# Matching a required transverse speed of sound within crystals of three elements

The search covers 11 crystals of three elements. Target: a transverse speed of sound of 2.29 km/s, tolerance 0.09 km/s. Each candidate is calculated separately with PET-OMat-S in UPET. Known mean nearest-neighbour distances of the candidates, from earlier calculations, are as follows.

```
candidate         mean nearest-neighbour distance (Å)
Ca2CoO3 (Immm)                                 2.0383
Zn2Re2O7 (Fd-3m)                               2.0079
Li6CoBi2 (P-62m)                               2.7964
MgCoO2 (R-3m)                                  2.1231
Cs2RbGa9 (I-4m2)                               2.8716
TiNbCu2 (Pmmm)                                 2.6343
CdPb2Se3 (Immm)                                2.9482
Ge2SnN4 (Pm)                                   1.8825
Pd2SiGe (Pmn2_1)                               2.4957
Ag2AuIr (Pmm2)                                 2.8120
Cd5TeSe4 (I-4m2)                               2.7114
```

Among crystals of three elements, mean nearest-neighbour distance and transverse speed of sound mostly move in opposite directions in earlier results: a larger mean nearest-neighbour distance goes with a lower transverse speed of sound. The search uses this. The first candidate is Ge2SnN4, with a transverse speed of sound of 3.21 km/s. The last value is too high. Moving to a larger mean nearest-neighbour distance, the next candidate is MgCoO2, with 2.1231 Å. It gives 4.55 km/s. Against the rule of thumb, MgCoO2 moved the result away from the target. The mean nearest-neighbour distance does not determine the outcome alone. The search goes on. Since the value exceeds the target, Cs2RbGa9 is chosen next for its larger mean nearest-neighbour distance of 2.8716 Å. Result: 2.06 km/s. A straight line through the last two results places the target at a mean nearest-neighbour distance of about 2.8025 Å. Of the remaining candidates, Li6CoBi2 is nearest, at 2.7964 Å, and gives 1.69 km/s. The rule of thumb fails for Li6CoBi2, whose result moved away from the target. The mean nearest-neighbour distance is not the sole influence. Further candidates follow. To raise the value, a crystal with a smaller mean nearest-neighbour distance is taken: TiNbCu2, at 2.6343 Å. Its result is 2.30 km/s. This crystal meets the target of 2.29 km/s within tolerance. The search ends after five runs.